For Zn8TeSe7 (R3m), which strain along [0001] under uniaxial stress brings the minimum direct gap to 0.471 eV, within 0.010 eV? We calculate it with PBEsol, using VASP. Any run has to use one of -1.5, -0.75, 0, +0.75 and +1.5 %. Settings in between are not available.

Run one, at -0.75 %: 0.422 eV.

That is too low. One run does not tell us which way to go, so we try 0 % next and get 0.372 eV.

Drawing a line through the last two points puts the target near -1.48 %. We take -1.5 %, the closest option, and get 0.468 eV.

That is inside the tolerance. No further runs are needed.

Laid out in one table, in the order they were done, the runs look like this:

```
strain (%),minimum direct gap (eV)
-0.75,0.422
0,0.372
-1.5,0.468
```